### The volume per atom of crystals that contain iron and the search for a target value

Which of 15 crystals that contain iron has a volume per atom of 11.12 Å³, within 0.20 Å³? To answer this, we run PBEsol calculations in VASP 6.6.1, one candidate at a time.

We already know the mean atomic mass of all candidates, as the following table shows.

| candidate | mean atomic mass (u) |
|---|---|
| VGaFe2 (Heusler) | 58.1 |
| MnFeCo2Ni2Pd2 (Pmmm) | 69.9 |
| Fe2CoPt2Ir3 (Pmm2) | 142.2 |
| InFeO3 (R-3c) | 43.7 |
| GaFe2N (P2_1) | 48.9 |
| LiMg14FeO16 (P4/mmm) | 20.6 |
| MnFe3 (P-6m2) | 55.6 |
| LiFeAsO4 (Pnma) | 28.8 |
| MnFe2CoB4 (Pm) | 33.6 |
| Fe3Cu (Cu3Au type) | 57.8 |
| LaScFe2O6 (R32) | 39.2 |
| FeCo (I4_1/amd) | 57.4 |
| Sr3FeIrO6 (R-3c) | 55.2 |
| FeO (zinc blende) | 35.9 |
| Nb2FePt3 (R-3m) | 137.8 |

The choice follows a trend from earlier results. In crystals that contain iron, the volume per atom is mostly larger when the mean atomic mass is higher.

The first candidate is GaFe2N, and its volume per atom is 10.38 Å³. Because the result is too low, we move to a higher mean atomic mass and choose VGaFe2 (58.1 u). Its result is 11.24 Å³. The result falls within the tolerance, so this is the crystal the search is after.